**Matching a target minimum direct gap within a set of crystals that contain sulfur**

Among 14 crystals that contain sulfur, one with a minimum direct gap of 0.530 eV ± 0.060 eV is sought. Each candidate is calculated in turn, using PW91 in SIESTA 5.4.2. All crystal structures come from a prior relaxation with PBE.

Known mean atomic mass for all candidates:

| candidate | mean atomic mass (u) |
|---|---|
| Zn5SeS4 (R3m) | 53.4 |
| CdPbS2 (R3m) | 95.9 |
| Pb2SeS (R-3m) | 131.4 |
| ZnGa2S4 (I-4) | 47.6 |
| Zn4Cd4Te7S (Cm) | 102.3 |
| KNaPt4Se3S3 (Cm) | 98.0 |
| Ga2HgS4 (I-4) | 66.9 |
| Ga2CdS4 (I-4) | 54.3 |
| Zn5CdS6 (Cm) | 52.6 |
| TiTl2As2S6 (P-3) | 72.6 |
| LaCuSO (P4/nmm) | 62.6 |
| MgZn2SeS2 (P3m1) | 49.7 |
| Sc2Ge2Te4S (Cm) | 86.4 |
| Zn2Cd2HgS5 (Cm) | 71.6 |

The choice relies on earlier results for crystals that contain sulfur: where the mean atomic mass is higher, the minimum direct gap is mostly smaller.

Starting with ZnGa2S4, the calculation gives 2.307 eV.

A candidate with a higher mean atomic mass should bring the value down. The next one is Pb2SeS, whose mean atomic mass is 131.4 u, and it gives 0.515 eV.

With a target of 0.530 eV, this crystal meets the criterion, and no further crystals are needed.